### Candidates from crystals of space group R3m with a required mean nearest-neighbour distance

We look for a crystal among 10 crystals of space group R3m whose mean nearest-neighbour distance is 2.294 Å, to within 0.020 Å. Each candidate is calculated in turn with PBE, using VASP 6.6.1. To guide the choice, the table below gives the known mean atomic mass of every candidate.

```
candidate      mean atomic mass (u)
Mg6HgTe7                      88.54
HfTiBN                        62.79
Li2Au                         70.28
LiFe3Co3Si3Ge                 46.20
YSc3BN5                       30.46
MgRhP2                        47.29
TiNbSiC                       45.22
LiFe3Co3Ge4                   58.34
Si9C                          26.48
Ga5As2PN2                     55.74
```

The choice of candidates is guided by earlier results for crystals of space group R3m, in which a higher mean atomic mass mostly came with a larger mean nearest-neighbour distance.

A first calculation, for MgRhP2, yields 2.315 Å.

To bring the value down, we go to a lower mean atomic mass. The candidate TiNbSiC, at 45.22 u, gives 2.290 Å.

It matches the target of 2.294 Å within the tolerance, and the search stops after two runs.